### Selecting among crystals that contain zinc by their elastic constants C12

This search targets an elastic constant C12 of 34 GPa (within 3 GPa) among 14 crystals that contain zinc. I calculate candidates one by one with PBE in GPAW 26.7.0.

From earlier calculations, I have the following values of volume per atom for the candidates.

\begin{tabular}{lr}
\hline
candidate & volume per atom (Å³) \\
\hline
ZnHgTeS (R3m) & 28.027 \\
ZnSe (zinc blende) & 23.541 \\
MgZn5O6 (P31m) & 12.311 \\
ZnO (rock salt) & 10.120 \\
ZnGeP2 (I-42d) & 20.555 \\
ZnCd2S3 (P3m1) & 23.914 \\
ZnS2 (Pa-3) & 17.928 \\
Zn3TeSeS (P3m1) & 24.214 \\
Ba3ZnP2S (P4/mmm) & 33.958 \\
ZnCu (CsCl type) & 13.056 \\
ZnAu (CsCl type) & 16.212 \\
ZnS (P6\_3mc) & 20.165 \\
ZnBe5 (P6/mmm) & 9.443 \\
ZnS (zinc blende) & 20.126 \\
\hline
\end{tabular}

Since earlier results for crystals that contain zinc mostly pair a larger volume per atom with a lower elastic constant C12, I use the volume per atom to pick which candidate to try. For the first candidate, ZnCu, the calculation gives 111 GPa. The value lies above the target, so I select ZnHgTeS, with a larger volume per atom of 28.027 Å³. I find 33 GPa. This crystal matches the target of 34 GPa within the tolerance, so it is the one I was looking for. The search took two runs.